At which strain along [001] under uniaxial stress does the mean nearest-neighbour distance of MnFe3Pd2Pt2 (P4mm) reach 2.674 Å, within 0.001 Å? We answer this with PET-OMat-S calculations in UPET 0.3.1. The choice is restricted to the settings -3.6, -2.4, -1.2 and 0 %, since runs are possible at these values only.

We start at 0 %, which gives 2.689 Å. So far the value is too high. Since stretching a crystal usually moves its atoms apart, the next run moves to the side that this points to, with −1.2 %, and gives 2.682 Å. A linear estimate from the last two results puts the target near −2.6 %. We therefore run at −2.4 %, the closest available setting, and obtain 2.674 Å. That is within the tolerance, so the search stops here.